Which of 10 crystals that contain oxygen has a volume per atom of 10.1 Å³, within 0.4 Å³? I calculate the volume per atom candidate by candidate with PBE in VASP. The candidates and their known mean atomic masses:

| candidate | structure | mean atomic mass (u) |
|---|---|---|
| Zn2SnO | P-6m2 | 66.37 |
| BO | rock salt | 13.40 |
| MgZn2O3 | Pm | 33.84 |
| Al3BiO3 | Cm | 48.27 |
| ZnInO | P-6m2 | 65.40 |
| TiO2 | P2_1/c | 26.62 |
| Ti3O | I4/mmm | 39.90 |
| MgHfO | P4mm | 72.93 |
| Ho2O | Fddd | 115.29 |
| TaAlO3 | P-1 | 51.19 |

In earlier results for crystals that contain oxygen, the ones with a higher mean atomic mass have mostly shown a larger volume per atom. This guides which candidate I try next. I start with Zn2SnO. Its volume per atom comes out as 21.2 Å³. The value is above the target. I move to BO, whose mean atomic mass is lower (13.40 u), and obtain 7.3 Å³. Drawing a straight line through the last two results gives a mean atomic mass of about 24.07 u for the target. Of those left, TiO2 is closest, at 26.62 u. The result is 9.9 Å³. That matches the target of 10.1 Å³ within the tolerance, and I stop after three runs.